This search addresses the pressure at which HfS2 (CdI2 type) attains a band gap of 1.967 eV (tolerance 0.050 eV), using VASP 6.6.1 at the HSE06+D3 level. Calculations were restricted to 0, 2, 4 and 8 GPa.

The first run, at 4 GPa, gives 1.395 eV. As this value lies below the target and the direction of change is not yet known, a second run is performed at 0 GPa, giving 1.972 eV. The result falls within the tolerance, and the search was terminated at this point. By interpolating between the calculated points, a value of precisely 1.967 eV is expected near 0.03 GPa.